**Screening of crystals that contain nickel for a target elastic constant C12**

Among 13 crystals that contain nickel, a crystal with an elastic constant C12 of 86.57 GPa within 3.00 GPa is sought. The candidates are calculated one after another with PBE in Quantum ESPRESSO. The following table lists the candidates together with their formation energy, taken from earlier calculations.

```
candidate     structure  formation energy (eV/atom)
NiH           rock salt                       -0.04
V2Ni       antifluorite                        0.46
FeNi3        Cu3Au type                       -0.10
Na2NiF6           Fm-3m                       -2.10
AlNi3        Cu3Au type                       -0.44
NiO                R-3m                       -0.60
HfNiSi     half-Heusler                       -0.78
Ni3Pt        Cu3Au type                       -0.07
ZrNiGe     half-Heusler                       -0.79
NiCuSn           I4/mmm                       -0.09
NiSi2          fluorite                       -0.34
TiNiGe     half-Heusler                       -0.69
HfNiGe     half-Heusler                       -0.74
```

For crystals that contain nickel, it is known from earlier results that the elastic constant C12 is mostly higher where the formation energy is higher. This relation served as a guide in the search.

The search is begun with NiO, giving 139.66 GPa. This result is too high, so a crystal with a lower formation energy is taken next: ZrNiGe, with a formation energy of -0.79 eV/atom. It gives 85.79 GPa. This crystal meets the target within the tolerance and is thus the one being looked for.